**Determination of the biaxial strain in the (0001) plane required for a given volume per atom of MgSnN2 (P3m1)**

We determine the biaxial strain in the (0001) plane for which the volume per atom of MgSnN2 (P3m1) comes to 13.786 Å³, within 0.030 Å³, by a sequence of calculations with MACE-MPA-0+D3(BJ) in MACE 0.3.16. At settings other than -3, -2, -1 and 0 %, no runs could be done.

The first run, at 0 %, gives 14.141 Å³. It is known that stretching a crystal usually gives it more volume. With the current value too high, the search therefore moves to -1 %, where the result is 13.973 Å³. Drawing a straight line through the two most recent results gives an estimate of about -2.1 %. At the nearest available setting, -2 %, the value is 13.801 Å³. This lies within the tolerance, and the search ends after three runs.